# Which of the crystals that contain gallium has the wanted lattice thermal conductivity at 300 K

Here I look among 12 crystals that contain gallium for one with a lattice thermal conductivity at 300 K of 15.9 W/(m K) within 3.0 W/(m K), calculating each candidate in turn with PBEsol in the unnamed plane-wave code. Here is the Debye temperature of each candidate as known from earlier calculations.

```
candidate	structure	elastic Debye temperature (K)
Ga5InSb6	P3m1	238.3
Al2Ga2InN5	Imm2	610.6
Ga2In2Sb3As	Pmm2	228.1
Ga3In2N5	I-4m2	489.9
GaCuHg2S4	I-4	234.2
Ga3In5Sb8	I-4m2	206.1
Ga4In3As7	R3m	279.6
AlGaSbAs	P3m1	295.0
Al2GaSbAs2	P3m1	318.9
AlGa3Sb2As2	Cmm2	293.1
AlGaIn4N6	P3m1	436.0
ZnGaAgSe3	Cm	229.1
```

Among crystals that contain gallium, a higher Debye temperature has mostly gone with a higher lattice thermal conductivity at 300 K in earlier results, and this guides my choice.

I begin with AlGa3Sb2As2 and get a lattice thermal conductivity at 300 K of 21.2 W/(m K). The result is above the target. Next I try Ga4In3As7, whose Debye temperature is lower (279.6 K), and obtain 13.4 W/(m K). This crystal is the answer, and I need no further candidates.